## ScAlN2 (R3m): volume per atom as controlled by strain along [1-100] under uniaxial stress

Using SevenNet-0+D3(BJ) in SevenNet 0.13.0, the strain along [1-100] under uniaxial stress was adjusted from run to run to bring the volume per atom of ScAlN2 (R3m) to 12.213 Å³, within 0.004 Å³. The available settings are limited to -0.5, 0, +0.5 and +1 %.

Starting at −0.5 %, the value obtained is 12.189 Å³. It is known that stretching a crystal usually gives it more volume. As the value at this point was too low, 0 % was chosen next and returned 12.215 Å³. As this is close enough to the target of 12.213 Å³, no further runs were needed.